### Finding the share of Eu replaced by Lu that gives Eu2CdHg (Heusler) a chosen mean nearest-neighbour distance

At which share of Eu replaced by Lu does the mean nearest-neighbour distance of Eu2CdHg (Heusler) reach 3.2717 Å within 0.0100 Å? Determined by calculations with MACE-MPA-0 in MACE. Only the settings 0, 25, 50, 75 and 100 % are available for runs.

The first run, at 100 %, gives 3.1676 Å.

50 % is tried next, as the first run, made at the outermost setting, came out too low and left settings on one side only. Result: 3.2755 Å. The search is complete after two runs, as this result lies within tolerance.